The task was to find which of 12 crystals of space group P6_3/mmc had a Debye temperature of 368 K, within 10 K. The Debye temperature was calculated with r2SCAN in the unnamed plane-wave code for one candidate at a time. For each candidate, the volume per atom was known from earlier calculations. The values were as follows.

| candidate | volume per atom (Å³) |
|---|---|
| Rb3W2Cl9 | 27.5 |
| Rb3Cr2Cl9 | 27.1 |
| LiAuGe | 16.6 |
| Ge | 22.8 |
| GaInO3 | 11.5 |
| Zr2RuB | 16.5 |
| Zr2InC | 18.4 |
| Zr2TlC | 18.5 |
| Ti2InB | 16.2 |
| Ti3AlC2 | 12.7 |
| Rb3Mo2Cl9 | 27.8 |
| InCuO2 | 13.7 |

Earlier results for crystals of space group P6_3/mmc showed that those with a larger volume per atom mostly had a lower Debye temperature, and this was used to guide the choice of candidates.

The first candidate was Ti2InB, with a calculated Debye temperature of 472 K. To bring the value down, a candidate with a larger volume per atom was needed. The choice was Zr2TlC, at 18.5 Å³, and its result was 377 K. This matched the target of 368 K, and the search was stopped.